This search covers 10 crystals of space group Pm-3m that contain oxygen. The aim is a lattice parameter a of 6.29 Å, within 0.06 Å, calculated with LDA in ABINIT, one crystal after another. We already have the mean atomic mass of each candidate, listed here:

| candidate | mean atomic mass (u) |
|---|---|
| Sr4Te3O | 93.7 |
| Sr3CdO4 | 54.9 |
| Mg3ZnO4 | 25.3 |
| Ba4S3O | 82.7 |
| Ca3SnO | 51.0 |
| Ba4SO3 | 78.7 |
| Sr3MgO4 | 43.9 |
| Sr3ZnO4 | 49.0 |
| Sr4TeO3 | 65.8 |
| BaSr3O4 | 58.0 |

Among crystals of space group Pm-3m that contain oxygen, a higher mean atomic mass mostly goes with a larger lattice parameter a, according to earlier results. The search uses this to pick candidates.

1. Starting candidate Sr4TeO3. Result: 5.62 Å.
2. We need a higher value and turn to Ba4S3O, with a higher mean atomic mass of 82.7 u. It returns 6.13 Å.
3. We fit a straight line to the last two results and find a mean atomic mass of about 88.0 u. Among the rest, Sr4Te3O (93.7 u) is nearest. It gives 6.30 Å.

That matches 6.29 Å, and the search ends with this crystal after three runs.